Which share of Ga replaced by Al gives Ga2PN (Cm) a volume per atom of 15.234 Å³? A deviation of up to 0.040 Å³ is accepted. The volume per atom is calculated with HSE06 in VASP 6.6.1. Calculations can be done for 0, 37.5, 62.5, 87.5 and 100 % and for no other setting.

A first calculation at 37.5 % gives 15.133 Å³.
The value is too low. One run cannot tell the direction. We try 62.5 % next and get 15.003 Å³.
Assuming a straight line through the last two runs, the target falls at about 18 %. The nearest setting, 0 %, gives 15.349 Å³.
No available setting works. The results for 0 % and 37.5 % straddle the target of 15.234 Å³, yet neither is within the tolerance. We report 37.5 %, which gives 15.133 Å³. A linear estimate places the target at about 20 %.

Below is every run so far, listed in order of execution.

| share replaced (%) | volume per atom (Å³) |
|---|---|
| 37.5 | 15.133 |
| 62.5 | 15.003 |
| 0 | 15.349 |